Density of YInN2 (P4/mmm) as a function of biaxial strain in the (001) plane

Calculations with PET-OMat-S in UPET were used to find the biaxial strain in the (001) plane giving YInN2 (P4/mmm) a density of 6.661 g/cm³, within 0.020 g/cm³. Only the settings -2, -1, 0, +1 and +2 % were available for the runs.

The first run, at 0 %, gave 6.856 g/cm³. With the value so far too high, the search moved to the side indicated by the physics, because stretching a crystal usually lowers its density. The run at +2 % gave 6.674 g/cm³. This was close enough to 6.661 g/cm³, and the search was closed after two runs.